The question considered is which of 9 crystals of space group I-42d reaches a minimum direct gap of 1.23 eV, with a tolerance of 0.07 eV. The minimum direct gap is computed candidate by candidate, with LDA in VASP. All calculations start from structures previously relaxed with r2SCAN. The candidates and their known mean atomic mass are as follows.

```
candidate,mean atomic mass (u)
LiGaSe2,59
MgSiAs2,51
GaCuS2,49
LiInS2,46
YCuTe2,102
Ge2SiN4,33
LiYS2,40
SiO2,20
ZnSiP2,39
```

For crystals of space group I-42d, earlier results indicate that mean atomic mass and minimum direct gap mostly move in opposite directions. Candidates with a higher mean atomic mass are therefore expected to have a smaller minimum direct gap.

Calculated first, LiInS2 has a minimum direct gap of 2.04 eV.

To bring the result down, a crystal with a higher mean atomic mass is chosen, namely LiGaSe2 at 59 u, and it yields 2.00 eV.

As the result exceeds the target, the next candidate should have a higher mean atomic mass. YCuTe2, with 102 u, yields 1.27 eV.

This value lies within the tolerance, which identifies the crystal sought. The search stops after three runs.